Here the target is a volume per atom of 11.512 Å³ for GeSn3O8 (Immm), within 0.010 Å³, and the quantity we vary is the biaxial strain in the (100) plane. Calculations are done with PBEsol in VASP. Keep in mind that calculations are available only at 0, +0.5, +1 and +1.5 %, so the answer has to be one of these settings.

The first run, at +1.5 %, gives 11.748 Å³. So far the result is too high. Recall that stretching a crystal usually gives it more volume. Following that, we try +0.5 % next and obtain 11.590 Å³.

A straight line through the last two runs reaches the target at about +0.01 %. The nearest available setting is 0 %, which gives 11.512 Å³. That is within the tolerance, which ends the search after three runs.